**The strain along [100] under uniaxial stress at which ZnCd3Se4 (Pm) has the wanted band gap**

I looked for the strain along [100] under uniaxial stress at which the band gap of ZnCd3Se4 (Pm) hits 0.574 eV (tolerance 0.006 eV), using PBEsol in VASP 6.6.1. Runs are only available at 0, +0.8, +1.6 and +2.4 %.

Starting at 0 %: 0.588 eV. The value from the first run, at the edge of the available settings, is too high. That leaves one direction only, and +0.8 % gives 0.557 eV. No setting reaches 0.574 eV within the tolerance. 0 % and +0.8 % are neighbours and bracket it, but both miss. The closest is 0 % with 0.588 eV, and a straight line between the two results crosses 0.574 eV at about +0.36 %.